Calculations with PBEsol in Quantum ESPRESSO are made for one candidate after another, to find which of 12 films with (010) faces has an ionisation energy of 4.59 eV within 0.08 eV.

Earlier calculations give the band gap of each candidate, listed below.

\begin{tabular}{lrrr}
\hline
candidate & crystal structure & film & band gap (eV) \\
\hline
AlGa3As2P2(010) & Cm & 9.8 Å & 0.77 \\
Al4Ga3In2N9(010) & – & 14 Å, In at the surface & 0.31 \\
Y2Si2O7(010) & P2\_1/c & 16.2 Å & 4.24 \\
In2O3(010) & Pbcn & 5.5 Å & 0.70 \\
Bi4Te3S3(010) & Cm & 8.4 Å & 0.88 \\
ZnGeN2(010) & P2\_1/c & 9.6 Å & 1.53 \\
ScInCu2O4(010) & C2/m & 6.5 Å & 0.92 \\
Pb2O3(010) & Cmcm & 11.1 Å & 1.19 \\
PbF2(010) & Pnma & 9.6 Å & 4.18 \\
YSc2InN4(010) & C2/m & 6.6 Å & 1.07 \\
MgZnO2(010) & Cm & 8.2 Å & 2.09 \\
YNbO4(010) & C2/c & 10.9 Å & 3.41 \\
\hline
\end{tabular}

Among films with (010) faces, a larger band gap has in earlier results mostly gone with a higher ionisation energy. The search makes use of this. The search begins with Pb2O3(010). Its ionisation energy is calculated as 5.25 eV. Since the result is too high, In2O3(010) is chosen next for its smaller band gap of 0.70 eV. The result is 6.35 eV. The result for In2O3(010) moved away from the target, contrary to the rule of thumb. The band gap therefore does not decide the matter alone. The search continues. As the value is above the target, Al4Ga3In2N9(010) is tried next, having a smaller band gap (0.31 eV). It yields 4.59 eV. This lies within the tolerance of the target, and the crystal is the one looked for. The search ends after three runs.